**Identifying a crystal with a prescribed minimum direct gap among crystals of space group Imm2**

To find a crystal among 14 crystals of space group Imm2 whose minimum direct gap equals 0.63 eV within 0.10 eV, we calculated the minimum direct gap candidate by candidate using LDA in GPAW. The structures entering the calculations were taken from an earlier relaxation with PBE.

The table below gives the known mean atomic mass for every candidate.

| candidate | mean atomic mass (u) |
|---|---|
| KLaZr2O6 | 46 |
| Si3Ge3N8 | 30 |
| LuScTa2O8 | 59 |
| Al3Ga2As5 | 60 |
| Zn3Te2Se | 88 |
| MgZn2O3 | 34 |
| Al5P4N | 27 |
| Si4SnC5 | 29 |
| Zn2CdTe3 | 104 |
| GaIn2P3 | 65 |
| AlGa2As3 | 65 |
| Cd3Te2Se | 112 |
| Sr6SiGeO2 | 66 |
| SrHfAl2O6 | 42 |

Earlier results for crystals of space group Imm2 show that those with a higher mean atomic mass mostly have a smaller minimum direct gap, and this trend guided the choice among the candidates.

The first candidate, Cd3Te2Se, gives a minimum direct gap of 0.19 eV. As the value lies below the target, the search continued with Zn2CdTe3, which has a lower mean atomic mass of 104 u and gives 0.59 eV. The search concludes with Zn2CdTe3, whose value of 0.59 eV lies within the tolerance, after two runs.